### Solution: choosing the pressure that gives GeSn6C5 (P3m1) its wanted mean nearest-neighbour distance

Problem: at which pressure does the mean nearest-neighbour distance of GeSn6C5 (P3m1) reach 2.2331 Å, within 0.0030 Å? Calculations with PET-OMat-S in UPET 0.3.1 answer this. Results can be obtained for 0, 2, 4 and 8 GPa, and for no other settings.

A first calculation at 8 GPa yields 2.1965 Å. Here the value is too low. It is known that pressure usually brings the atoms closer together, so 2 GPa is chosen next. The run gives 2.2317 Å. The search therefore ends here, after two runs, with a result close enough to 2.2331 Å.